At which biaxial strain in the (0001) plane does the in-plane stress of GeSb2Te4 (R-3m) reach 0.676 GPa, within 0.100 GPa? This is answered by calculations with PBEsol in the unnamed plane-wave code. The admissible settings are -2.4, -1.2, +1.2 and +2.4 %, and no values between them are computed.

The first run, at +2.4 %, gives 1.062 GPa. The current value is too high, and more stretching needs more tensile stress. Accordingly, −1.2 % is chosen next. It gives −0.694 GPa. The last two results, joined by a straight line, meet the target at about +1.6 %. At +1.2 %, the available setting closest to this, the result is 0.707 GPa. Since this value is within the tolerance, no further run is needed. In total, the search took three runs.